Question: at which strain along [001] under uniaxial stress does the volume per atom of V7Ru (I4/mmm) reach 13.022 Å³, within 0.010 Å³? Answered with r2SCAN calculations in VASP. Calculations can be done at -4.5, -3, -1.5 and 0 % only.

The first run, at −3 %, gives 13.076 Å³. Current value: too high. It is known that stretching a crystal usually gives it more volume. This points to −4.5 % as the next setting, and it gives 13.016 Å³. This meets the target within the tolerance, and no further runs are needed.